# The strain along [110] under uniaxial stress at which Ti2N (rutile) reaches a chosen density

The aim of this search is to find the strain along [110] under uniaxial stress at which the density of Ti2N (rutile) reaches 4.974 g/cm³, within 0.005 g/cm³. The question is answered with r2SCAN calculations in the unnamed code. Only the settings -1.5, -0.75, 0, +0.75 and +1.5 % are available for the runs.

The initial run is made at 0 % and gives 4.951 g/cm³. So far the value is too low. Since stretching a crystal usually lowers its density, the next setting should lie on the side that corrects this, and -0.75 % was chosen. It gave 4.974 g/cm³. This result lies close enough to the target, so no further runs are needed.